For BN (zinc blende), we seek the share of B replaced by Ga at which the shear modulus comes to 236.3 GPa within 10.0 GPa, using PBEsol calculations in VASP. Calculations are available only at 0, 25, 50, 75 and 100 %, so the answer must be chosen from these settings.

At 75 %, the starting point, the result is 138.2 GPa. The value is too low so far, and the direction of change is not yet known, so 25 % is tried next. The result is 239.9 GPa. This meets the target of 236.3 GPa within the tolerance, and no further runs are needed. Interpolation between the runs puts the exact value of 236.3 GPa at about 26.8 %.